## Locating the biaxial strain in the (0001) plane that sets the volume per atom of Al2BP3 (P3m1)

We searched for the biaxial strain in the (0001) plane at which the volume per atom of Al2BP3 (P3m1) equals 17.35 Å³ to within 0.04 Å³. All runs used PBEsol as implemented in VASP 6.6.1. Calculations are available only at -2.4, -1.6, -0.8 and 0 %.

At -1.6 %, the first calculation gave 17.02 Å³.

So far the result is too low. It is known that stretching a crystal usually gives it more volume. The search therefore moves to 0 %. There the value is 17.45 Å³.

Since the results at -1.6 % and 0 % bracket the target, we next ran at -0.8 %, which lies between them, and obtained 17.24 Å³.

No available setting meets the tolerance. The results for -0.8 % and 0 %, two adjacent settings, lie on either side of 17.35 Å³. The better of these is 0 %, giving 17.45 Å³. Interpolating linearly between them, the target would be reached at about -0.38 %.